I now ask what strain along [11-20] under uniaxial stress brings the volume per atom of Cs2CrAgCl6 (P-3m1) to 30.89 Å³, allowing a tolerance of 0.04 Å³. To find out, I carried out a series of PET-OMat-S calculations in UPET. Calculations are available only at the following settings: -2, -1, 0, +1 and +2 %.

A first calculation at 0 % yields 31.30 Å³.

The value so far is too high. Since stretching a crystal usually gives it more volume, I move to -2 %, which gives 30.91 Å³. With this result inside the tolerance, no further runs are needed. The search took two runs.